### Finding a target formation energy among crystals of space group R3

Among 10 crystals of space group R3, which one has a formation energy of −0.6873 eV/atom (within 0.1000 eV/atom)? We compute candidates singly with PBE in GPAW 26.7.0.

Earlier calculations supply the volume per atom for all candidates. We list them in the table below.

| candidate | volume per atom (Å³) |
|---|---|
| Mg2TiSiO6 | 9.8 |
| MgSn2PbO6 | 13.3 |
| ScAl3Ga4S12 | 18.7 |
| Pt4Bi7Sb | 26.1 |
| Si4GeSn3 | 23.5 |
| Li2NbPS6 | 22.5 |
| Li2TaNbS6 | 19.5 |
| Sc3InO6 | 12.2 |
| Na2TaNbS6 | 21.8 |
| Na2NbPS6 | 26.0 |

We let earlier results guide the choice: for crystals of space group R3, the formation energy is mostly higher where the volume per atom is larger.

A first calculation for Si4GeSn3 yields 0.2794 eV/atom. Too high, so we turn to a smaller volume per atom and pick ScAl3Ga4S12 (18.7 Å³). The result is −0.8723 eV/atom. A straight line through the last two results places the target at a volume per atom of about 19.5 Å³. Among the remaining candidates, Li2TaNbS6 comes nearest, with 19.5 Å³, and gives −0.9627 eV/atom. The rule of thumb fails for Li2TaNbS6: its result moves away from the target. The volume per atom is not all that counts, and the search continues. Since the value is too low, we choose Na2TaNbS6, with a larger volume per atom of 21.8 Å³, and obtain −0.9326 eV/atom. That is too low, so we take a crystal with a larger volume per atom: Li2NbPS6, with 22.5 Å³. It gives −0.6560 eV/atom. The search ends with Li2NbPS6, which gives −0.6560 eV/atom and meets the target of −0.6873 eV/atom.